Adjusting pressure to reach a specified lattice parameter c in PbAs2O6 (P-31m)

For PbAs2O6 (P-31m), the pressure is varied until the lattice parameter c comes to 5.3441 Å, within 0.0100 Å. The calculations use PBEsol in VASP. The choice of setting is restricted to 0, 2.5, 5, 7.5 and 10 GPa.

Starting at 0 GPa gives 5.4773 Å.

Pressure usually shortens the lattice parameters. With the value too high, 5 GPa is the next setting, and it yields 5.3460 Å.

That meets the target of 5.3441 Å. Search complete.